The question is which of 14 crystals of space group Cmm2 has a volume per atom of 12.44 Å³ within 0.60 Å³. To answer it, we calculate the volume per atom with PET-OMat-S in UPET 0.3.1, taking the candidates one by one.

For each candidate the mean atomic mass is already known, as the following table shows.

| candidate | mean atomic mass (u) |
|---|---|
| ZrFe3Mo3Ge6 | 76 |
| Nb2RuWO8 | 50 |
| VFe7B4 | 40 |
| KEuCu5Pd5 | 87 |
| MnFe2PdB2 | 49 |
| Si5Sn3 | 62 |
| Mg3CdI2N2 | 58 |
| TaCu3Te2S2 | 86 |
| Hf2TiSiO8 | 47 |
| ZrFe3Mo3Sn6 | 97 |
| Hf2NbVO8 | 52 |
| Mg3HgSe2S2 | 62 |
| ZrFe3Mo3Si6 | 55 |
| HfTiV2O8 | 38 |

Among crystals of space group Cmm2, a higher mean atomic mass has mostly gone together with a larger volume per atom in earlier results. We use this trend to decide which candidate to try next.

1. We start with HfTiV2O8, whose volume per atom comes out as 10.99 Å³.
2. To raise the result, a candidate with a higher mean atomic mass is selected: VFe7B4 (40 u), giving 9.15 Å³.
3. The rule of thumb fails for VFe7B4, whose result lies further from the target, and this reminds us that the mean atomic mass is not the only influence. We carry on with the search. As the last result is too low, we pick Nb2RuWO8, whose mean atomic mass of 50 u is higher, and find 11.87 Å³.

The result lies close enough to the target of 12.44 Å³, and this crystal is therefore the one sought.